Search for the biaxial strain in the (0001) plane that gives NbAl10W (P312) the wanted volume per atom

The aim is to find the biaxial strain in the (0001) plane at which NbAl10W (P312) has a volume per atom of 15.635 Å³ (within 0.030 Å³), using MACE-MPA-0 calculations carried out with MACE. Runs are restricted to 0, +1, +2 and +3 %.

A value of 16.097 Å³ is obtained in the first run, at +3 %. The value obtained so far is too high. Since stretching a crystal usually gives it more volume, the next run uses +2 %, which gives 15.867 Å³. A straight line through the last two runs reaches the target at about +1.0 %. The nearest available setting is +1 %, which gives 15.643 Å³. That is close enough to 15.635 Å³, and the search concludes after three runs.